Aim: find the pressure at which the Drude plasma energy of AlNi (CsCl type) reaches 7.370 eV, within 0.006 eV. Calculations with r2SCAN in the unnamed code answer this. Runs are possible only at 0, 1.5, 3 and 6 GPa.

First run at 1.5 GPa. Result: 7.337 eV. The value is too low. One run does not show the direction. A second run at 6 GPa gives 7.423 eV. A straight line through the last two runs reaches the target at about 3.2 GPa. The nearest available setting is 3 GPa. It gives 7.367 eV. The result is close enough to the target. No further run is needed.

Below is the full list of runs, in the order they were carried out.

| pressure (GPa) | Drude plasma energy (eV) |
|---|---|
| 1.5 | 7.337 |
| 6 | 7.423 |
| 3 | 7.367 |